Which of the crystals of space group P-6m2 that contain selenium has the wanted minimum direct gap

Among 8 crystals of space group P-6m2 that contain selenium, we look for one with a minimum direct gap of 1.156 eV ± 0.040 eV. Candidates are calculated one by one with r2SCAN in GPAW 26.7.0. From earlier calculations, the candidates have the following volumes per atom:

```
candidate	volume per atom (Å³)
Mg4As2Se	27.245
Zn2SeS	17.677
ScZn2Se3F	17.548
Ca4As2Se	36.980
Cd2SeS	21.864
MgZnSe2	23.539
MgCdSe2	26.180
Sc2BeP2Se	22.343
```

For crystals of space group P-6m2 that contain selenium, a larger volume per atom has mostly gone with a smaller minimum direct gap in earlier results, and the choice follows this.

1. The first candidate is Ca4As2Se. Its minimum direct gap comes out as 0.569 eV.
2. The result is below the target. A smaller volume per atom is needed, so Mg4As2Se (27.245 Å³) comes next and gives 1.168 eV.

This crystal meets the target 1.156 eV, and the search ends.